**Biaxial strain in the (0001) plane required for a target band gap in Rb2Sn2O3 (R-3m)**

The question considered is which biaxial strain in the (0001) plane brings the band gap of Rb2Sn2O3 (R-3m) to 2.694 eV, with a tolerance of 0.004 eV. It is answered by GLLB-SC calculations in GPAW. Before the present calculations, each structure was relaxed with PBE. Results exist for the settings -0.5, 0, +0.5 and +1 % only. Intermediate settings were not computed.

At 0 %, the initial calculation yields 2.666 eV. This is below the target. Since one run does not show which direction to take, a second run is made at +1 %, giving 2.721 eV.

On a straight line through the last two results, the target lies at approximately +0.51 %. At +0.5 %, the closest available setting, the value is 2.694 eV. This is within the tolerance, and the search ends here.